Among 12 films with (010) faces that contain nitrogen, which one has a band gap of 1.010 eV, to within 0.060 eV? Each candidate is calculated in turn with PBEsol, using the unnamed code.

Earlier calculations give the mean nearest-neighbour distance of each candidate, as listed in the table below.

```
candidate      crystal structure    film  mean nearest-neighbour distance (Å)
CdSiN2(010)               Pna2_1  10.0 Å                                1.836
HfTiNbN3(010)               Imm2   6.5 Å                                2.103
Ba6NO3F2(010)               C2/m   5.9 Å                                2.561
ZrTi3N4(010)                C2/m   7.6 Å                                2.022
AlAsN2O(010)                  Cc  11.6 Å                                1.731
GeSn2N4(010)              P2_1/m   5.0 Å                                1.901
HfTi3N4(010)                C2/m   4.6 Å                                2.051
ScInN2(010)                   Cm   8.9 Å                                2.065
AlGa3PN3(010)                 Cm   8.3 Å                                1.945
Mg2TaN3(010)                C2/m  13.9 Å                                2.075
Y2ScInN4(010)               C2/m   6.7 Å                                2.136
HfTi2CN2(010)               Imm2   4.3 Å                                2.080
```

Previous work on films with (010) faces that contain nitrogen shows that a larger mean nearest-neighbour distance mostly comes with a smaller band gap, which gives us a sensible order in which to try the candidates.

We start with ZrTi3N4(010). Its band gap is calculated to be 0.000 eV. The result is below the target, so we move to a crystal with a smaller mean nearest-neighbour distance. We choose AlAsN2O(010) (1.731 Å), which gives 2.183 eV. A linear estimate from the last two results suggests a mean nearest-neighbour distance of about 1.887 Å. Among those left, GeSn2N4(010) is nearest, with 1.901 Å. Its result is 0.000 eV. The last two results, joined by a straight line, point to a mean nearest-neighbour distance near 1.822 Å. We therefore try CdSiN2(010) (1.836 Å), the nearest remaining candidate, and obtain 1.500 eV. Over four runs, no crystal matched. Taking the results and the search rule together, the mean nearest-neighbour distance of the crystal sought ought to lie between 1.836 Å and 1.901 Å. No candidate left untried has a value in that range, so the search ends here. The best result was 1.500 eV, for CdSiN2(010).